Search for a given density among crystals that contain tellurium

The target is a density of 6.3 g/cm³, within 0.1 g/cm³, among 14 crystals that contain tellurium. Each candidate is calculated in turn with rev-vdW-DF2, using VASP. The table lists the candidates with their known mean atomic masses.

| candidate | structure | mean atomic mass (u) |
|---|---|---|
| Hf2Te2C | I4/mmm | 124.8 |
| GeTe | R3m | 100.1 |
| TiSnTe4 | P2/m | 112.8 |
| Mo4Te7S | P3m1 | 109.1 |
| VCoTe4 | P-6m2 | 103.4 |
| Cd2TeSe | P4mm | 107.8 |
| WMoTe2Se2 | P-6m2 | 115.5 |
| CdSiGe2Te5 | P3m1 | 102.6 |
| CrTeO6 | Amm2 | 34.4 |
| WTe2 | Pmn2_1 | 146.3 |
| TiPdTe4 | P-3m1 | 110.8 |
| TaWTe3S | P3m1 | 129.9 |
| Bi3SbTe4Se2 | Pm | 141.7 |
| Sn4Te7S | Pm | 116.7 |

Earlier results for crystals that contain tellurium show that those with a higher mean atomic mass mostly have a higher density. This guides the choice among the candidates.

A first calculation, for VCoTe4, yields 7.1 g/cm³.

Too high a value calls for a lower mean atomic mass. The candidate GeTe, with 100.1 u, is calculated next and gives 6.0 g/cm³.

Since the result falls short of the target, CdSiGe2Te5 follows, its mean atomic mass being higher at 102.6 u. The result is 6.3 g/cm³.

This crystal matches the target of 6.3 g/cm³ and is the one that was looked for. The search ends after three runs.